## Selecting from crystals that contain gallium by estimated Vickers hardness

Calculations with SevenNet-l3i5 in SevenNet 0.13.0, done for one candidate at a time, are used to find which of 10 crystals that contain gallium has an estimated Vickers hardness of 4.5 GPa, within 0.3 GPa.

The table below lists the volume per atom of each candidate, taken from earlier calculations.

```
candidate          volume per atom (Å³)
Al5GaN6 (P31m)                   10.803
GaInN2 (P3m1)                    13.880
Ga3In2Sb5 (C2)                   32.300
AlGa2InSbAs3 (Cm)                26.519
GaIn3As2N2 (R3m)                 20.627
GaIn3N4 (P3m1)                   15.009
Ga4In2As5P (Cm)                  25.091
GaIn5N6 (R3)                     15.297
Ga4Sb2AsP (Pm)                   25.558
Ga3AsPN (P3m1)                   18.568
```

For crystals that contain gallium, earlier results point to a trend: a larger volume per atom mostly comes with a lower estimated Vickers hardness. The choice of candidates follows it.

First comes GaInN2, whose estimated Vickers hardness comes out as 9.7 GPa.

This is too high, so a crystal with a larger volume per atom comes next: GaIn3As2N2, whose volume per atom is 20.627 Å³. It gives 3.2 GPa.

From a linear estimate through the last two results, the target lies near a volume per atom of 19.278 Å³. The closest remaining candidate is Ga3AsPN, at 18.568 Å³, which gives 4.7 GPa.

Since the result falls within the tolerance of the target, this crystal is the answer and the search ends.